Ga2TeSe (P-6m2): reaching a target maximum zone-centre phonon frequency without LO shift by varying the pressure

Search for Ga2TeSe (P-6m2): at what pressure is the maximum zone-centre phonon frequency without LO shift equal to 316.4 cm⁻¹, within 2.0 cm⁻¹? Each run is an LDA calculation in CP2K. Runs are available only at 0, 2, 4 and 8 GPa.

The search starts at 8 GPa. The result is 337.6 cm⁻¹.
First run: extreme setting, value too high. Remaining settings lie on one side. Run at 4 GPa gives 320.5 cm⁻¹.
The last step went the right way, but not far enough. The next run is at 0 GPa, further on. It gives 300.1 cm⁻¹.
The results at 0 GPa and 4 GPa bracket the target. The next run is at 2 GPa, which lies between. Result: 309.5 cm⁻¹.
The search ends without a match. 2 GPa and 4 GPa are neighbours, and 316.4 cm⁻¹ falls between their results. Neither is close enough. Closest: 4 GPa at 320.5 cm⁻¹. Linear interpolation puts the target near 3.3 GPa.

All runs are listed below in the order in which they were made.

\begin{tabular}{lr}
\hline
pressure (GPa) & max. phonon at Γ, no LO shift (cm⁻¹) \\
\hline
8 & 337.6 \\
4 & 320.5 \\
0 & 300.1 \\
2 & 309.5 \\
\hline
\end{tabular}